### In-plane stress of CuAgAu3Sn3 (P3m1) as a function of biaxial strain in the (10-10) plane

The aim is to find the biaxial strain in the (10-10) plane for which CuAgAu3Sn3 (P3m1) has an in-plane stress of 1.909 GPa, with a tolerance of 0.200 GPa. Each run is a calculation with r2SCAN in VASP. Results can be looked up for the settings -3, -1.5, +1.5 and +3 %, but not for any intermediate setting.

Starting at -3 %, we obtain -2.047 GPa. At this point the result is too low. It is known that more stretching needs more tensile stress. The search therefore continues with +1.5 %, and the value becomes 1.069 GPa.

The last two runs, joined by a straight line, point to about +2.7 %. The nearest available setting is +3 %. It gives 1.943 GPa. This is within the tolerance, so the search stops here.